We look for the biaxial strain in the (001) plane that brings the volume per atom of TiO2 (I4_1/amd) to 11.84 Å³. A deviation of 0.02 Å³ is allowed. The method is PET-OMat-S, in UPET. The choice of setting is limited to -1, 0, +1 and +2 %.

The first run is at 0 %. It gives 11.72 Å³. The current value is too low. Physics tells us that stretching a crystal usually gives it more volume. This points to +2 %, which gives 11.87 Å³. Between 0 % and +2 % the target is crossed. The next setting is +1 %. It gives 11.79 Å³. The target 11.84 Å³ lies between the results for +1 % and +2 %. Neither result is within the tolerance. The closest is +2 %, with 11.87 Å³. A straight line between the two results reaches the target at about +1.6 %.